## Finding the pressure at which O (P4_2/mnm) reaches a target change in volume per atom

Problem: for O (P4_2/mnm), which pressure brings the change in volume per atom to -28.648 % within 0.800 %? Each trial is an HSE06+D3 calculation in VASP 6.6.1. Runs are possible only at 2, 4, 6 and 8 GPa.

The first run, at 6 GPa, gives -33.673 %. One run below the target fixes no direction, so a second is made at 2 GPa, giving -20.898 %. By a straight line through the last two runs, the target lies at about 4.4 GPa. Running 4 GPa, the closest available, yields -28.803 %. This is within the tolerance, and the search stops here, after three runs.